# Share of Ge replaced by Si needed for a given lattice parameter a of GeP (single layer)

For GeP (single layer), the share of Ge replaced by Si is adjusted until the lattice parameter a comes to 3.5223 Å, within 0.0060 Å. The lattice parameter a is calculated with PBEsol+D3 in SIESTA. Runs are available only at 0, 16.7, 66.7, 83.3 and 100 %.

The first setting is 16.7 %. It gives 3.5994 Å.

This lies above the target. A single run cannot show the trend, so the next run is at 0 %. The result is 3.6184 Å.

A straight line through the last two results meets the target near 84 %. The run at 83.3 % gives 3.5237 Å.

This value lies close enough to the target of 3.5223 Å. The search is complete.